Problem: find the share of Mo replaced by Ta for which the lattice parameter a of Mo (bcc) equals 3.182 Å within a tolerance of 0.006 Å. Calculations use LDA in VASP. Consider only 0, 37.5, 50, 75 and 100 %, since runs at any other setting are not possible here.

The run at 100 % returns 3.259 Å. At the outermost setting the value is too high. The remaining candidates all lie on one side, and the next is 75 %. This run gives 3.218 Å. From the last two runs, a linear estimate gives 53 %. The run at the nearest setting, 50 %, yields 3.179 Å. Since this agrees with the target 3.182 Å within the tolerance, the search stops here.